For TiNbGe4 (F222), which pressure gives a density of 7.585 g/cm³? A result within 0.040 g/cm³ counts. We find out with PBEsol in GPAW 26.7.0. Keep the available settings in mind. They are 0, 5, 10 and 20 GPa, and nothing in between.

First run: at 10 GPa, we get 8.096 g/cm³. With the value too high, we look to what we know: pressure raises the density. This points to 5 GPa, which gives 7.868 g/cm³. Using a straight line through the last two runs, we expect the target near −1.2 GPa. The closest setting is 0 GPa, and it gives 7.613 g/cm³. Good, that is within the tolerance. No more runs are needed.